**Crystals that contain niobium: finding a crystal by its density**

The question: which of 11 crystals that contain niobium has a density of 5.8 g/cm³, within 0.2 g/cm³? The density is calculated with r2SCAN+D3(BJ) in VASP 6.6.1, for one candidate at a time.

The mean atomic mass is already known for every candidate. It is listed below.

```
candidate,mean atomic mass (u)
NbMoS4 (P-3m1),52.8
NbVWS8 (Cm),53.1
NbPtS4 (P2/m),69.4
NbPtTe4 (P2/m),133.1
NbBiC2 (P6_3mc),81.5
NbS2 (R-3m),52.3
NbCl5 (I4/m),45.0
NbWSe3S (P3m1),91.0
NbPtSe4 (P2/m),100.6
NbTeS (P2/m),84.2
TaNbSe2S2 (P3m1),82.7
```

We use a rule from earlier results for crystals that contain niobium. A higher mean atomic mass usually comes with a higher density. This guides the choice.

The first candidate is NbPtTe4. Its density comes out at 8.2 g/cm³.

Too high. The next candidate should have a lower mean atomic mass. We take NbPtSe4 (100.6 u), which gives 7.5 g/cm³.

The result is above the target. We move to NbPtS4, with a lower mean atomic mass of 69.4 u. Its result is 5.9 g/cm³.

The search ends here. This crystal is the one.